Finding the biaxial strain in the (010) plane that gives WMo (Cmmm) a chosen strain normal to the plane

At which biaxial strain in the (010) plane does the strain normal to the plane of WMo (Cmmm) reach −1.733 %, within 0.200 %? Calculations with PET-OMat-S in UPET answer this. Calculations are available only at the following settings: -2, -1, +1 and +2 %.

The first run, at −1 %, gives 0.864 %. The value so far is too high. Since a crystal that is stretched in a plane usually gets thinner across it, the next setting should lie on the side this indicates, so we try +2 %. It gives −1.683 %. So the answer is +2 %, where the value is −1.683 %. The search needed two runs.